## Target effective hole mass: candidates among crystals of space group I4mm that contain oxygen

Using CP2K 2026.2 with PBEsol, we calculate the effective hole mass of 9 crystals of space group I4mm that contain oxygen one by one until one comes to 1.509 mₑ, within 0.060 mₑ. The table lists the band gap for each candidate, taken from earlier calculations.

```
candidate    band gap (eV)
BaSr3Sb2O              0.7
KLaTiO4                1.9
ZrTiGe2O6              1.5
BaSr2CaSb2O            0.8
NaLaTiO4               2.2
SrLi2TaNbO7            1.5
SrYGaO4                3.7
YMgGaO4                3.0
TiSnPb2O6              2.3
```

Candidates are chosen using a trend seen in earlier results for crystals of space group I4mm that contain oxygen. Those with a larger band gap mostly show a larger effective hole mass. The first candidate is TiSnPb2O6, and its effective hole mass comes out as 0.558 mₑ. To raise the value, the next candidate has a larger band gap. This is SrYGaO4 at 3.7 eV, giving 1.596 mₑ. Too high. The next choice is YMgGaO4, whose band gap of 3.0 eV is smaller, and its result is 1.478 mₑ. The result is close enough to 1.509 mₑ, and this crystal completes the search.